The task is to find a crystal with a bulk modulus of 54.0 GPa, within 4.0 GPa, among 12 crystals that contain gallium. The bulk modulus of each candidate is computed separately with PET-OMAD-S in UPET.

The volume per atom of each candidate is known from earlier calculations and is listed below.

| candidate | volume per atom (Å³) |
|---|---|
| AlGa4P5 (R3m) | 20.2 |
| GaIn2Sb2P (I-4m2) | 29.3 |
| GaP (rock salt) | 16.5 |
| Ga3InSb4 (R3m) | 30.0 |
| Al2GaIn2As4P (Cm) | 24.2 |
| GaIn3As2P2 (Pm) | 25.3 |
| Al2GaInSb4 (Pmm2) | 30.2 |
| YAlGaN3 (Cm) | 12.7 |
| AlGaSbN (Pmm2) | 18.2 |
| YScAlGaN4 (P2/m) | 11.3 |
| Ga4InSb2As3 (Cm) | 26.0 |
| NbGa3 (I4/mmm) | 15.5 |

Earlier results for crystals that contain gallium show that those with a larger volume per atom mostly have a lower bulk modulus. This guides the choice of the next candidate.

1. A first calculation, for AlGa4P5, yields a bulk modulus of 79.2 GPa.
2. The result exceeds the target. We therefore choose Al2GaIn2As4P, whose volume per atom is larger (24.2 Å³), and obtain 62.7 GPa.
3. From the last two results, a linear estimate gives a volume per atom of roughly 26.3 Å³. Among the candidates left, Ga4InSb2As3 is nearest with 26.0 Å³. The result is 54.1 GPa.

The result meets the target of 54.0 GPa, so this is the crystal that was looked for.